Selecting from crystals of four elements by Young's modulus

Task: among 12 crystals of four elements, identify one whose Young's modulus is 192 GPa to within 10 GPa. The Young's modulus is obtained with SevenNet-l3i5 calculations in SevenNet 0.13.0, one crystal at a time. From earlier calculations, the mean nearest-neighbour distances of the candidates are as follows.

```
candidate,mean nearest-neighbour distance (Å)
CaSn2PbO6 (P4/mmm),2.21
Sc2GaInSe6 (R3),2.59
Ba2HfPbO6 (I4/m),2.25
MnCr4FeB4 (P4/m),2.05
NaMn2InS4 (I-42m),2.48
VCo2PtSi2 (P2_1/m),2.35
Sr2SiGeO6 (Pmma),2.02
LiScNbS4 (P2/m),2.53
Li3La2YO6 (C2/m),1.96
TiTa2NbC4 (Cm),2.21
Y3Sc2AlN6 (P2/m),2.28
Sr2SnPbO6 (P4/mmm),2.24
```

In earlier results for crystals of four elements, the mean nearest-neighbour distance and Young's modulus mostly move in opposite directions, a larger mean nearest-neighbour distance going with a lower Young's modulus. This shapes the choice.

First, Ba2HfPbO6: 83 GPa.

Since the value falls short of the target, we choose a smaller mean nearest-neighbour distance: MnCr4FeB4 (2.05 Å), which gives 371 GPa.

The value is too high. Moving to a larger mean nearest-neighbour distance, Sr2SnPbO6 (2.24 Å) gives 137 GPa.

The result is too low, so a crystal with a smaller mean nearest-neighbour distance comes next: CaSn2PbO6, with a mean nearest-neighbour distance of 2.21 Å. It gives 198 GPa.

The result agrees with the target of 192 GPa within the tolerance, so this is the crystal sought.